The question is which of 11 crystals of three elements has a volume per atom of 23.707 Å³, within 0.800 Å³. The volume per atom is calculated with PBEsol in GPAW 26.7.0, one candidate at a time.

The candidates and their known mean atomic masses are as follows.

\begin{tabular}{lrr}
\hline
candidate & structure & mean atomic mass (u) \\
\hline
BaCd2P2 & P-3m1 & 84.8 \\
Ni2SeS & P3m1 & 57.1 \\
TiMoC & I-4m2 & 51.9 \\
HfPbS3 & cubic perovskite & 96.4 \\
BaGeO3 & cubic perovskite & 51.6 \\
Sb3Se2S & P-3m1 & 92.5 \\
TiNiSi2 & P4/mmm & 40.7 \\
ZrTaC2 & Pmmm & 74.0 \\
YRh3B & Pm-3m & 81.7 \\
CsGeBr3 & R3m & 89.1 \\
GeSn2Pb3 & Imm2 & 155.3 \\
\hline
\end{tabular}

In earlier results for crystals of three elements, the volume per atom was mostly larger where the mean atomic mass was higher. I took this as the guide for the search.

1. TiMoC comes first. The calculation gives 12.635 Å³.
2. The result is below the target, so I took Sb3Se2S, with a higher mean atomic mass of 92.5 u. It gives 23.921 Å³.

That meets the target of 23.707 Å³, and the search stops after two runs.